### Search among crystals that contain sulfur for a target density

We require a crystal, from 14 crystals that contain sulfur, whose density is 2.032 g/cm³ (tolerance 0.100 g/cm³). Each candidate is calculated in turn with MACE at the MACE-MPA-0 level. The following table gives the known mean atomic mass for every candidate.

| candidate | structure | mean atomic mass (u) |
|---|---|---|
| Mg3Cd3SeS5 | P31m | 54.1 |
| Zr2HfSnS8 | I-4 | 61.3 |
| NdTiSO2 | P4/mmm | 51.2 |
| AlGaIn2S6 | Cm | 51.9 |
| Sr3SiS | Imma | 64.6 |
| HgS2 | Pa-3 | 88.2 |
| Be3HgTe2S2 | R3m | 68.4 |
| HgS | zinc blende | 116.3 |
| ScInSeS2 | P2/m | 60.6 |
| MnS2 | Pnnm | 39.7 |
| MgHgS2 | R3m | 72.3 |
| MgS | P6_3mc | 28.2 |
| EuZrSO2 | P4/mmm | 61.4 |
| Zn3Be3Te2Se3S | P31m | 62.3 |

The selection draws on earlier results for crystals that contain sulfur, in which a higher mean atomic mass has mostly been accompanied by a higher density.

1. The first candidate is Mg3Cd3SeS5, with a density of 3.544 g/cm³.
2. The value exceeds the target. We therefore moved to MgS, whose mean atomic mass is lower at 28.2 u, and obtained 2.015 g/cm³.

That matches the target of 2.032 g/cm³, so this is the crystal being looked for.